Here the goal is a mean nearest-neighbour distance of 2.6493 Å, to within 0.0200 Å, among 15 crystals that contain mercury. I did the calculations one by one with PET-MAD-S 1.6 in UPET. For each candidate I already had the mean atomic mass, shown in this table.

```
candidate       structure  mean atomic mass (u)
CuAg3Hg2Sn2Te8         C2                 127.9
Cu2Hg3Pt3            P4mm                 164.3
HgSiN2               P3m1                  64.2
SrHgCl3               R3c                  78.9
MgHgS2             P4/mmm                  72.3
La2CuHgSb4          P-4m2                 128.6
Cd2HgTe2Se           Imm2                 126.6
Hg4Se3S              P3m1                 133.9
ZnCdHgTe3            P3m1                 126.9
K2HgBiF6            Fm-3m                  60.2
HgPbS2                R3m                 118.0
Cd3Hg3TeSe2S3        P31m                 110.1
HgPdP4                 Pc                  71.8
Hg3PbS4             P-43m                 117.2
HgPb2Te2S            P3m1                 150.4
```

I chose the next candidate using a trend from earlier results: for crystals that contain mercury, a higher mean atomic mass mostly means a larger mean nearest-neighbour distance. First I calculated Cu2Hg3Pt3 and got 2.7386 Å. With the value too high, the next candidate is HgPb2Te2S, with a lower mean atomic mass (150.4 u). It yields 2.8621 Å. That result for HgPb2Te2S goes against the trend, so the mean atomic mass alone doesn't decide it. I continued from this point. Since the value is too high, the next choice is ZnCdHgTe3, whose mean atomic mass is lower at 126.9 u. The result is 2.7402 Å. A linear estimate from the last two results gives a mean atomic mass of roughly 109.4 u, so I went with Cd3Hg3TeSe2S3 (110.1 u), the closest left, and got 2.5991 Å. The straight line through the last two points hits the target around a mean atomic mass of 116.1 u. Hg3PbS4 is closest among the rest, with 117.2 u, and gives 2.6133 Å. That is too low. The next candidate has a higher mean atomic mass. It is HgPbS2, at 118.0 u, and it gives 2.6438 Å. So this crystal is the answer, after six runs.